The question is at which biaxial strain in the (0001) plane the band gap of Ge3N4 (P6_3/m) comes to 3.473 eV, within 0.020 eV. It is settled by HSE06@PBE calculations run in GPAW. The crystal structures had been relaxed with PBEsol before these calculations. Possible settings: -0.5, 0, +0.5 and +1 % only.

The first run, at 0 %, gives 3.600 eV. That is too high, and one run does not show which way to go, so a second run is made at -0.5 %. It gives 3.704 eV. By a straight line through the last two points, the target lies at about +0.61 %. The run at +0.5 %, the closest setting available, gives 3.483 eV. Close enough to 3.473 eV, and the search stops here.